The aim is to identify, among 10 crystals of four elements, a crystal whose minimum direct gap is 0.9 eV within 0.2 eV. Candidates are calculated sequentially with HSE06@PBE, using GPAW. Structural relaxation preceded the calculations and was carried out with PBE. The mean atomic mass of each candidate is already known and is listed below.

| candidate | mean atomic mass (u) |
|---|---|
| Ca2InAgO4 (P4/mmm) | 45.86 |
| La2LuAl3O9 (Cmmm) | 45.18 |
| KAs4IO6 (P6/mmm) | 46.81 |
| KNa2SbI6 (P4/m) | 96.82 |
| LuYGaN3 (Imm2) | 62.60 |
| Al2InBN4 (Cm) | 29.45 |
| Na4ZrCO6 (C2) | 24.27 |
| NaSn2BiO6 (C2/m) | 56.54 |
| ZnCdHgS3 (Cm) | 79.09 |
| Li4GaIn3Se8 (R3m) | 67.11 |

Earlier results show that for crystals of four elements the minimum direct gap is mostly smaller when the mean atomic mass is higher. The choice of candidates follows this trend.

The first calculation, for La2LuAl3O9, gives 5.4 eV. As the result lies above the target, KNa2SbI6 is chosen next for its higher mean atomic mass of 96.82 u. It yields 0.9 eV. This lies within the tolerance, which identifies this crystal as the one sought.